In this section, the biaxial strain in the (001) plane was sought at which the minimum optical phonon frequency of CoSi2 (fluorite) reached 312 cm⁻¹ to within 2 cm⁻¹. The runs were made with LDA in VASP. Only the settings -4.5, -3, -1.5 and 0 % were open to calculation.

At 0 %, the first calculation yielded 345 cm⁻¹. The first run used the extreme setting at one end of the available range, and its value was already too high. Only settings on one side of it could therefore bring the value down, and the next run used −3 %, which gave 321 cm⁻¹. A straight line through the last two runs reached the target at about −4.1 %. The nearest available setting was −4.5 %, which gave 311 cm⁻¹. The result was therefore close enough to the target of 312 cm⁻¹, and no further runs were made.